The question was at which pressure the lattice parameter c of LiLaTi2O6 (I-42m) would reach 7.76 Å, within 0.01 Å, and we answered it with PET-OMat-S calculations in UPET 0.3.1. Only the settings 0, 1.5, 3 and 4.5 GPa are admissible for the calculations.

The first run, at 0 GPa, gave 7.82 Å.
Since pressure usually shortens the lattice parameters, and our value was too high, we went to 3 GPa next. It came out at 7.78 Å.
From the last two runs, a linear estimate gave about 4.5 GPa. We could not run exactly there, so we took 4.5 GPa and got 7.76 Å.
That landed within the tolerance, which ended the search.